Selection by bulk modulus among crystals of space group Cm

Among 12 crystals of space group Cm, the one with a bulk modulus of 198 GPa, within 5 GPa, is sought. Candidates are calculated one after another with PET-OMAD-S, using UPET 0.3.1.

Earlier calculations give the following values of volume per atom for the candidates.

| candidate | volume per atom (Å³) |
|---|---|
| Cu5AuSn4Bi2 | 19.831 |
| SiSnC | 16.581 |
| Zn3CdTeSe2S | 24.254 |
| Al5AsP4 | 20.925 |
| Y3Sc4N7 | 12.516 |
| GeSn2Te3Se | 28.893 |
| Ga3In3SbAs2P3 | 24.921 |
| Zn2Be2Te3S | 22.635 |
| Ti3TaAl8 | 15.595 |
| TiTa5Si3C3 | 13.604 |
| Si3Ge6Sn2Pb | 25.031 |
| B4Sb2AsP | 14.957 |

Among crystals of space group Cm, earlier calculations indicate that those with a larger volume per atom generally have a lower bulk modulus, and the selection was made on this basis.

1. The first candidate is Zn3CdTeSe2S, with a calculated bulk modulus of 58 GPa.
2. The result lies below the target, so TiTa5Si3C3, whose volume per atom is smaller at 13.604 Å³, is calculated next. It yields 198 GPa.

As the result lies within the tolerance, the search ended with this crystal.